At what biaxial strain in the (001) plane does the minimum direct gap of Na2Sb2TeSe3 (Pm) reach 1.01 eV, to within 0.01 eV? We answer this with calculations using PBEsol in VASP 6.6.1. The choice is restricted to -3, -2, -1 and 0 %, since these are the only settings at which a run can be made.

At 0 %, the starting point, the result is 0.96 eV. An extreme setting was used first, and it produced a value below what we want. The search can only go one way from there. The next run, with −2 %, gives 1.05 eV.

A linear estimate from the last two runs puts the target near −1.1 %. The nearest setting we can use is −1 %, and it gives 1.01 eV. The search is finished, since this value is close enough to 1.01 eV. It took three runs.